We seek the shear strain ε_xz at which BN (wurtzite) attains an energy above the undeformed crystal of 6.5 meV/atom, within 0.5 meV/atom, using PBEsol calculations in the unnamed code. Calculations are, however, available only at +0.33, +1, +1.33, +1.67 and +2 %, so the answer must be drawn from these settings alone.

A first calculation at +1 % produces 2.4 meV/atom. It is known that the energy rises as the crystal is deformed further. As the result obtained so far is too low, the search moves accordingly to +1.67 %, where the value is 6.8 meV/atom. As this is within the tolerance of the target, the search is complete, having required two runs in all.